We seek the biaxial strain in the (100) plane at which Al4CoNi3 (Pmmm) has a mean nearest-neighbour distance of 2.4529 Å (tolerance 0.0006 Å). The mean nearest-neighbour distance is calculated with MEAM, using LAMMPS. The runs are restricted to -1, 0, +1 and +2 %, and no other settings are available.

We start at 0 % and obtain 2.4555 Å. At present the value is too high. It is known that stretching a crystal usually moves its atoms apart, so the search moves to -1 %. This gives 2.4528 Å. That is close enough to the target, so we stop here.